A search over the share of N replaced by O for a wanted lattice parameter a of InN (rock salt)

Target: a lattice parameter a of 4.6620 Å for InN (rock salt), within 0.0020 Å, reached by adjusting the share of N replaced by O. Method: PET-MAD-S 1.6, in UPET. Within this protocol, a run can be made at each of 0, 6.25, 12.5 and 25 %, and at no setting outside this list.

Starting at 25 %, the result is 4.6892 Å. The value obtained at the extreme setting used first is too high. This leaves only the settings on one side to be examined, beginning with 6.25 %, for which the calculation gives 4.6566 Å. With the target between the values at 6.25 % and 25 %, the next setting is 12.5 %, which lies between them. The result is 4.6627 Å. With this the target of 4.6620 Å is met within the tolerance, and the search is complete. An exact value of 4.6620 Å would, by interpolation, lie at about 11.78 %.